Runs with r2SCAN in VASP 6.6.1 were made to find the biaxial strain in the (100) plane at which FeNi (P4/mmm) had a Fermi velocity of 5.22 ×10⁵ m/s, within 0.02 ×10⁵ m/s. The geometries had been relaxed with a different method, PBEsol, prior to these calculations. The workflow allowed runs at -1.5, 0, +1.5 and +3 % and at no other settings.

At 0 %, the first run gave 5.62 ×10⁵ m/s.

Being too high, the first result alone did not indicate which way to move. A second run at +3 % gave 5.22 ×10⁵ m/s.

With the result within the tolerance around the target of 5.22 ×10⁵ m/s, the search was complete after two runs.